# A target effective hole mass among crystals of four elements

The aim is to find, among 14 crystals of four elements, one with an effective hole mass of 0.38 mₑ, within 0.06 mₑ. Candidates are calculated one after another with r2SCAN in VASP 6.6.1. The structures come from an earlier relaxation with PBEsol.

Known values of the band gap, from earlier calculations, are listed for each candidate below.

| candidate | structure | band gap (eV) |
|---|---|---|
| MgCdSn2O6 | R3 | 2.364 |
| Mg3SiGe2N6 | P31c | 0.983 |
| Ga2Tl2SeS3 | Pma2 | 0.854 |
| AlGa2AsP2 | I-4m2 | 1.750 |
| Mg2ZnCdO4 | Pmm2 | 1.949 |
| Y2ScInN4 | R3m | 1.242 |
| HfSi2GeO8 | Cmm2 | 3.375 |
| AlGa3Sb2As2 | P-4m2 | 0.771 |
| Al2GaBN4 | Pm | 4.213 |
| NaInPI | R3m | 1.158 |
| HfTiPb2O6 | R3m | 2.954 |
| Sc6AlInN8 | Cm | 0.890 |
| InBSbP | P3m1 | 0.426 |
| Sr2SeSO2 | R3m | 0.888 |

Among crystals of four elements, a larger band gap mostly goes with a larger effective hole mass, according to earlier results. The search uses this as a guide. For a start, HfTiPb2O6 is taken. Its effective hole mass is 0.65 mₑ. The result is above the target. A crystal with a smaller band gap is next, MgCdSn2O6 at 2.364 eV, and it gives 2.19 mₑ. For MgCdSn2O6 the value went the wrong way, contrary to the rule of thumb. The band gap alone does not decide the outcome, and the search continues. Since the value is too high, InBSbP is chosen next for its smaller band gap, 0.426 eV. It gives 0.19 mₑ. A straight line through the last two results reaches the target at a band gap near 0.610 eV. Next is AlGa3Sb2As2, closest at 0.771 eV, which gives 0.12 mₑ. This is against the rule of thumb: AlGa3Sb2As2 lies further from the target. Other factors besides the band gap matter. The search continues. Since the value is too low, Y2ScInN4 is chosen next for its larger band gap, 1.242 eV. It gives 0.45 mₑ. Joining the last two results by a straight line suggests a band gap of about 1.142 eV. NaInPI, at 1.158 eV, is the nearest remaining candidate and gives 0.35 mₑ. This is the crystal the search was aiming for.